Finding the share of Co replaced by Ir that gives MnCoSi (Pnma) a chosen density

This section describes how I searched for the share of Co replaced by Ir at which the density of MnCoSi (Pnma) equals 10.782 g/cm³ within 0.200 g/cm³, with calculations at the LDA level in VASP. Only 0, 25, 50, 75 and 100 % can be used as settings.

A first run at 25 % results in 8.479 g/cm³. Because the result is too low and a single point gives no direction, the next run was at 50 %. It yields 9.652 g/cm³.

Drawing a straight line through the two most recent results puts the target at roughly 74 %. The nearest setting I can use is 75 %. It gives 10.647 g/cm³. This is within the tolerance of the target, so I stopped the search here.